For NbMoTe2Se2 (P-6m2), the pressure required for a lattice parameter a of 3.366 Å within 0.004 Å is located by successive PBE+D3(BJ) runs in GPAW. Calculations are available only at the following settings: 0, 1.5, 3 and 4.5 GPa.

The first run, at 3 GPa, gives 3.336 Å. The result so far is too low. Given that pressure usually shortens the lattice parameters, 0 GPa is chosen next and yields 3.394 Å. Taking the last two results as linear gives about 1.4 GPa for the target. The nearest available setting is 1.5 GPa, with 3.364 Å. This agrees with the target within the tolerance. The search ends after three runs.